# Adjusting the volume per atom of Ga2O3 (R-3) by share of Ga replaced by Sc

The share of Ga replaced by Sc is varied until the volume per atom of Ga2O3 (R-3) equals 11.039 Å³ to within 0.200 Å³. Each run is a calculation with PBEsol in VASP. Calculations are available only at the following settings: 0, 25, 50, 75 and 100 %.

A first calculation is carried out at 100 %. It gives 12.203 Å³. With the first run placed at the limit of the range and its value above the target, the choice of direction is fixed. The workflow proceeds to 75 %, for which the result is 11.847 Å³.

The straight line through the two latest results crosses the target at about 18 %. Accordingly, the next run is made at 25 %, the closest available setting. It gives 10.737 Å³. A straight line through the last two runs reaches the target at about 39 %. The nearest available setting is 50 %, which gives 11.494 Å³. No available setting reproduces 11.039 Å³ within the tolerance. The neighbouring settings 25 % and 50 % bracket the target, and the better of them, 25 %, gives 10.737 Å³. A straight line through both results reaches the target at approximately 35 %.